For Pt3Ru5 (P-6m2), what biaxial strain in the (0001) plane gives a mean nearest-neighbour distance of 2.677 Å within 0.001 Å? Calculations with MACE-MPA-0, done in MACE, will tell us. Runs were not possible at arbitrary settings. We could use -2, -1, 0, +1 and +2 % and no others.

At 0 %, the starting point, the calculation yields 2.671 Å.
The result so far is too low. Since stretching a crystal usually moves its atoms apart, the next setting should lie on the side that corrects this, so we ran +2 %, which gave 2.677 Å.
This meets the target within the tolerance, and the search stops here. All together, two runs were made.